For Mg2CdSn5O8 (Pm), the pressure giving a lattice parameter b of 3.4956 Å, with a tolerance of 0.0090 Å, was searched for. The calculations were carried out at the PBE+D3(BJ) level using VASP. Only the settings 0, 2, 4 and 6 GPa can be used for the runs.

A first calculation was made at 0 GPa, yielding 3.6226 Å. So far the result is too high. It is known that pressure usually shortens the lattice parameters. Accordingly, 2 GPa is chosen as the next setting, and 3.5619 Å is obtained.

A linear estimate from the two most recent runs gives about 4.2 GPa. Since 4 GPa is the nearest available setting, it was used. The result was 3.5152 Å. The last step went in the right direction but not far enough. The next run was therefore made further on, at 6 GPa, and gave 3.4690 Å. The search is ended without a suitable setting. For the neighbouring settings 4 GPa and 6 GPa, results on either side of 3.4956 Å were obtained, and neither lies within the tolerance. The nearest result, 3.5152 Å, was given by 4 GPa. Linear interpolation between the two places the target at about 4.8 GPa.